Calculations with PBEsol in VASP are used to identify which of 13 crystals that contain oxygen reaches a transverse speed of sound of 2.3 km/s, within 0.1 km/s, by taking the candidates one at a time. The volume per atom of every candidate is already known from earlier calculations, as the following table shows.

```
candidate          structure  volume per atom (Å³)
CsAuO                 I4/mmm                  26.1
Ge2N2O                Cmc2_1                  13.8
Li2AlGaO4               C2/m                   8.5
HfSi2SnO8               Immm                  10.0
In3BiO6                   R3                  13.6
Lu2Zr2O7               Fd-3m                  12.4
Ag2O               CdI2 type                  13.7
Sr2TaBiO6               C2/m                  14.7
La2HfPbO6                R-3                  15.9
CaZrO3      cubic perovskite                  13.8
MgV2O6                  C2/m                  13.2
Sr2Sb2S3O2              C2/m                  21.3
TiSi2SnO8               Immm                   9.5
```

The choice of candidates is guided by what earlier results show for crystals that contain oxygen, namely that those with a larger volume per atom mostly have a lower transverse speed of sound.

1. For the first candidate, Lu2Zr2O7, the transverse speed of sound is found to be 3.5 km/s.
2. Since the value lies above the target, we turn to a crystal with a larger volume per atom, namely La2HfPbO6 with 15.9 Å³, and obtain 2.4 km/s.

Because this result meets the target of 2.3 km/s within the tolerance, this crystal is the one the search was after.